## A survey of crystals that contain aluminium for a prescribed effective hole mass

Among 15 crystals that contain aluminium, a crystal is sought with an effective hole mass of 0.851 mₑ, within a tolerance of 0.050 mₑ. The effective hole mass of each candidate is calculated in turn with LAK, using VASP 6.6.1. The table below lists the band gap of each candidate, taken from earlier calculations.

| candidate | band gap (eV) |
|---|---|
| CaHfAl2O6 (P4/mmm) | 2.696 |
| Ga3AlN4 (Cm) | 3.106 |
| TaAlPb2O6 (P4/mmm) | 2.161 |
| TiAlAu (half-Heusler) | 0.890 |
| Al3SbAsP (P3m1) | 1.117 |
| ScAlIn2N4 (Cm) | 1.872 |
| ZrAl2PbO6 (R32) | 2.595 |
| CaAl2C2 (P-3m1) | 1.344 |
| AlGa3Sb4 (Cm) | 0.370 |
| Al3As2P (I-4m2) | 2.201 |
| Al2GaB3N6 (P31m) | 4.928 |
| AlBSbP (P3m1) | 1.181 |
| BaHfAl2O6 (P4/mmm) | 2.572 |
| GaAlSb2 (P-4m2) | 0.788 |
| Al2InSb3 (P3m1) | 0.990 |

In earlier results for crystals that contain aluminium, the band gap and the effective hole mass mostly rise together, those with a larger band gap having a larger effective hole mass. This serves as a guide to the choice.

The search begins with AlBSbP, whose effective hole mass is calculated to be 0.267 mₑ. Being too low, this value points to a crystal with a larger band gap. Al3As2P, with 2.201 eV, is calculated next and gives 0.316 mₑ. To raise the result, the search moves to a larger band gap, selecting CaHfAl2O6 (2.696 eV). The value obtained is 0.849 mₑ. This identifies the crystal sought, and the search concludes after three runs.